Target: a degree of spin polarisation near the Fermi level of 41 %, within 1 %, among 11 crystals of space group Pm. Candidates are run one by one with PBE+D3(BJ) in VASP.

Earlier calculations give the following mean nearest-neighbour distance for the candidates.

| candidate | mean nearest-neighbour distance (Å) |
|---|---|
| NbVS4 | 2.38 |
| VAlSe2S2 | 2.37 |
| ZrVSe2S2 | 2.46 |
| ZrVTe2Se2 | 2.62 |
| HfVTe2Se2 | 2.62 |
| VGaSe2S2 | 2.39 |
| VSnSe3S | 2.49 |
| HfVSe3S | 2.48 |
| ScVAs3I3 | 2.63 |
| TiVTe2Se2 | 2.57 |
| TiVSe3S | 2.43 |

Earlier results for crystals of space group Pm show that those with a larger mean nearest-neighbour distance mostly have a higher degree of spin polarisation near the Fermi level. This guides the choice here.

The first candidate is VAlSe2S2. Its degree of spin polarisation near the Fermi level comes out at 35 %.

Too low. Next comes VGaSe2S2, with a larger mean nearest-neighbour distance of 2.39 Å, giving 17 %.

For VGaSe2S2, the result moved away from the target. Mean nearest-neighbour distance does not tell the whole story, so the search continues. To bring the value up, VSnSe3S follows, whose mean nearest-neighbour distance of 2.49 Å is larger. Result: 50 %.

A straight line through the last two results puts the target at a mean nearest-neighbour distance of about 2.46 Å. Of those left, ZrVSe2S2 comes nearest (2.46 Å) and gives 73 %.

The rule of thumb fails for ZrVSe2S2, whose result moved off target. Since mean nearest-neighbour distance is not all that counts, more candidates follow. Since the value is too high, I pick TiVSe3S, whose mean nearest-neighbour distance is smaller at 2.43 Å. Result: 40 %.

This crystal is the one looked for, found after five runs.